The question addressed here is which of 14 crystals that contain zinc has a bulk modulus of 63.1 GPa, within 0.9 GPa. The bulk modulus is calculated for one candidate at a time with Stillinger-Weber in LAMMPS. The volumes per atom of the candidates are known from previous calculations and are given below.

```
candidate           volume per atom (Å³)
Zn5Se2S3 (I-4m2)                    21.0
Zn5CdHg2Se8 (Pm)                    24.6
ZnCdHg2SeS3 (Pmm2)                  24.3
ZnCd2HgSe3S (Pm)                    25.7
Zn2CdHgS4 (Cm)                      22.2
Zn2Cd2HgTe5 (Cm)                    31.6
Zn6Te4SeS (P-4m2)                   26.0
Zn8Cd2Te5Se4S (Pm)                  26.2
Zn3Hg2Se3S2 (R3m)                   23.7
Zn3Cd2Se2S3 (Cm)                    23.0
ZnCd3Te2S2 (Cmm2)                   27.7
ZnHg4Se3S2 (Imm2)                   25.8
Zn5Cd3Se3S5 (Cm)                    22.7
Zn3Cd3Te4SeS (Pm)                   28.4
```

Prior results for crystals that contain zinc suggest that the bulk modulus is mostly lower where the volume per atom is larger, and the search makes use of this relation.

The search begins with ZnHg4Se3S2, for which the calculation gives 61.2 GPa.

The value lies below the target. The next candidate is therefore ZnCd2HgSe3S, with a smaller volume per atom of 25.7 Å³, and its calculation yields 59.1 GPa.

The calculation for ZnCd2HgSe3S departs from the target rather than approaching it. This indicates that other factors besides the volume per atom play a part. The search goes on. As the result is too low, Zn5CdHg2Se8 is chosen next, its volume per atom of 24.6 Å³ being smaller. It produces 63.0 GPa.

The value lies within the tolerance of the target, and the crystal sought has been identified after three runs.